Which of 12 crystals that contain oxygen had a density of 8.148 g/cm³, to within 0.200 g/cm³, was determined by calculating one candidate at a time with MS2 in VASP 6.6.1.

The table below gave the known mean atomic mass of each candidate.

| candidate | mean atomic mass (u) |
|---|---|
| BaPbO3 (Imma) | 78.51 |
| SnPbO3 (P4mm) | 74.78 |
| Ta2ZnO6 (C2/m) | 58.14 |
| LaNbO4 (P-4m2) | 49.30 |
| CuBiTeO (P4/nmm) | 104.03 |
| LaYO3 (R-3c) | 55.16 |
| MgSiO3 (R-3) | 20.08 |
| KLaTi2O6 (I-42m) | 36.97 |
| Ba2LaTaO6 (Pmm2) | 69.05 |
| TaInSn2O6 (P4/mmm) | 62.92 |
| ScAlSi2O7 (C2) | 21.83 |
| Sr3PbO (Pm-3m) | 97.21 |

Earlier results for crystals that contain oxygen had shown that those with a higher mean atomic mass mostly had a higher density. This guided the choice of candidates.

The search started with LaYO3, for which the result was 5.978 g/cm³. This was too low, so a crystal with a higher mean atomic mass came next: BaPbO3, with 78.51 u. It gave 8.199 g/cm³. This crystal met the tolerance, and the search stopped after two runs.